I looked for the biaxial strain in the (010) plane that brings the in-plane stress of AlAgO2 (Pna2_1) to 2.869 GPa, within 0.300 GPa, using MACE-MPA-0 in MACE 0.3.16 and trying one setting after another. I should add that I can only run the calculations at -2.4, -1.2, +1.2 and +2.4 % and at nothing in between.

The first setting was −1.2 %, with a result of −1.416 GPa. The value so far was too low, and since more stretching needs more tensile stress, the next setting had to lie on the side that corrects this. I chose +2.4 %, which gave 2.892 GPa.

Since this lies within the tolerance, the search was complete after two runs. Exactly 2.869 GPa would lie at about +2.38 %, going by an interpolation between the runs.